We want to find the share of As replaced by Bi at which YAs (rock salt) has a density of 7.1 g/cm³, to within 0.1 g/cm³. The calculations use PBEsol in VASP. In this set of calculations, runs are possible at 0, 25, 50, 75 and 100 % and nowhere in between.

We start at 75 % and get 7.6 g/cm³. The value is too high, and one run alone does not show the direction, so we add a run at 50 %. Result: 7.1 g/cm³. This lands close enough to 7.1 g/cm³, and we stop.